You want to know what biaxial strain in the (100) plane brings the volume per atom of Sc3AlN4 (Pmmm) to 10.93 Å³, give or take 0.02 Å³. I find out with MACE-MPA-0 in MACE. The available runs cover -0.75, 0, +0.75 and +1.5 %, with nothing in between.

My first run is at 0 %. It gives 10.82 Å³. At this point the result is too low, and stretching a crystal usually gives it more volume. That points to +1.5 %, and the run there gives 11.07 Å³. Going by a straight line through the last two points, the target lies at about +0.66 %. So I take +0.75 %, the nearest setting, which gives 10.94 Å³. This lies within the tolerance, so I stop the search.